Target mean nearest-neighbour distance of Mg2Zn3O5 (R3m): scan over pressure

Calculations with LDA in SIESTA were run for Mg2Zn3O5 (R3m) to find the pressure giving a mean nearest-neighbour distance of 1.945 Å, within 0.001 Å. Runs were limited to 0, 1.5, 3 and 4.5 GPa, and the answer was sought among these settings only.

At 4.5 GPa, the first calculation gave 1.933 Å. The next setting followed from physics: pressure usually brings the atoms closer together. As the value was too low, we ran 1.5 GPa, which gave 1.945 Å. The value fell within the tolerance around the target of 1.945 Å, which ended the search.